### Selecting among films that contain barium by their ionisation energy

Using HSE06@PBE in GPAW, we went through 11 films that contain barium one candidate at a time, looking for one with an ionisation energy of 4.1 eV, within 0.2 eV. We used structures that had previously been relaxed with PBE. For reference, the table below lists the band gap of each candidate, taken from earlier calculations.

```
candidate       crystal structure                     film  band gap (eV)
BaSrCl2F2(110)               Imma                    8.6 Å            6.4
BaS2(100)                    Cmmm                    8.6 Å            1.9
BaSe(110)               rock salt                   14.1 Å            2.6
Ba2HfO4(001)               I4/mmm                   20.4 Å            4.1
BaF2(111)                fluorite                   14.4 Å            8.1
Ba2AgSb(110)              Heusler                   14.8 Å            0.6
BaCl2(010)                   Pnma                    9.4 Å            6.3
Ba2LaTaO6(010)               C2/m                    9.2 Å            3.6
BaS(001)                rock salt                   12.9 Å            3.1
BaSrCl4(110)                    –  10 Å, Sr at the surface            5.8
BaSrO2(110)                P4/mmm                    8.2 Å            3.2
```

In earlier results for films that contain barium, candidates with a larger band gap mostly also had a higher ionisation energy, so we let the band gap steer the search. The search starts with Ba2HfO4(001), which gives 4.9 eV. Being above the target, this calls for a candidate with a smaller band gap. BaSrO2(110), at 3.2 eV, gives 4.2 eV. This is close enough to 4.1 eV to satisfy the tolerance, and we take this crystal as the result.